Using PBE in the unnamed code, we searched for the isotropic strain giving a pressure of -2.4 GPa for ZnBr2 (fluorite), to within 0.3 GPa. Runs were possible only at -1.16, +0.41, +1.49, +3.13 and +5.01 %.

Starting at -1.16 %, we obtained 1.5 GPa. So far the value had been too high. As compressing the lattice raises the pressure, the search continued at +1.49 %, where the result was -1.6 GPa.

The last step went the right way but not far enough, so the next run was at +3.13 %. It gave -3.0 GPa. Between the neighbouring settings +1.49 % and +3.13 % the result passed the target of -2.4 GPa, but both values were outside the tolerance. We therefore recorded +3.13 %, whose value of -3.0 GPa was closest, and noted that a straight line between the two results reached the target at about +2.4 %.